Target: a mean nearest-neighbour distance of 1.605 Å for Si2GeO6 (C222), with a tolerance of 0.002 Å. The setting to vary is the pressure, and the calculations use rigid-ion Morse in LAMMPS 22 Jul 2025. We can only run the calculations at 0, 3, 6 and 12 GPa.

At 12 GPa, the first result is 1.580 Å.
Because pressure usually brings the atoms closer together and the current value is too low, the next setting to try is 6 GPa. This yields 1.596 Å.
A straight line through the last two runs reaches the target at about 2.6 GPa. The nearest available setting is 3 GPa, which gives 1.605 Å.
That meets the target: at 3 GPa the value is 1.605 Å. This took three runs.